Mean nearest-neighbour distance of ZnS (P6_3mc) versus strain along [11-20] under uniaxial stress: search for a target value

Target: a mean nearest-neighbour distance of 2.2995 Å for ZnS (P6_3mc), within 0.0004 Å. The strain along [11-20] under uniaxial stress is varied, and each run is calculated with LDA in CP2K. Runs can be made at -2, -1, 0, +1 and +2 % and at no other settings.

The run at 0 % comes first and gives 2.2977 Å. The result so far is too low. The search continues on the side indicated by the fact that stretching a crystal usually moves its atoms apart, with +1 % giving 2.2988 Å. By linear estimate from the last two runs, the target lies at about +1.6 %. The run at +2 %, the nearest setting available, gives 2.2997 Å. This is within tolerance of the target, 2.2995 Å, and the search ends after three runs.

The runs, listed in the order in which they were made:

| strain (%) | mean nearest-neighbour distance (Å) |
|---|---|
| 0 | 2.2977 |
| 1 | 2.2988 |
| 2 | 2.2997 |